We search among 14 crystals of three elements for a crystal with a bulk modulus of 109.0 GPa, within 7.0 GPa. We calculate the bulk modulus for one candidate at a time with PBEsol in the unnamed code. The following table collects the mean nearest-neighbour distance of each candidate as obtained in earlier calculations.

| candidate | structure | mean nearest-neighbour distance (Å) |
|---|---|---|
| Zn3BeS4 | P-43m | 2.198 |
| Ce3ZrO8 | C2/m | 2.253 |
| W2MoSi6 | C222 | 2.555 |
| TaNbO4 | Cmmm | 2.013 |
| CaCuBi | half-Heusler | 2.848 |
| Ga2GeS | I-42d | 2.417 |
| PtSnSe4 | Imma | 2.539 |
| Sc4GaN5 | I4/m | 2.201 |
| Lu4S5O | C2 | 2.434 |
| Ti3Al2Mo | P-3m1 | 2.673 |
| Nb3Al3C5 | P6_3/mmc | 2.083 |
| YPt6B2 | P6/mmm | 2.228 |
| Sc3InO6 | R3 | 2.063 |
| YCdGe | P6_3/mmc | 2.807 |

The choice of candidates follows a trend seen in earlier results for crystals of three elements. In these, a larger mean nearest-neighbour distance usually comes with a lower bulk modulus. For Nb3Al3C5, the first candidate, the calculation gives 233.1 GPa. This is too high, so we turn to a crystal with a larger mean nearest-neighbour distance: PtSnSe4, with a mean nearest-neighbour distance of 2.539 Å, gives 36.3 GPa. A straight line through the last two results puts the target at a mean nearest-neighbour distance of about 2.371 Å. Of the remaining candidates, Ga2GeS comes closest (2.417 Å) and gives 62.0 GPa. From a straight line through the two most recent results, the target corresponds to a mean nearest-neighbour distance of about 2.194 Å. The closest remaining crystal is Zn3BeS4 (2.198 Å), with a result of 83.0 GPa. After four runs, we close the search without a suitable crystal. To meet the target of 109.0 GPa, the crystal needs a mean nearest-neighbour distance between 2.083 Å and 2.198 Å according to the data and the search rule. No remaining candidate falls in this interval, and Zn3BeS4 comes closest at 83.0 GPa.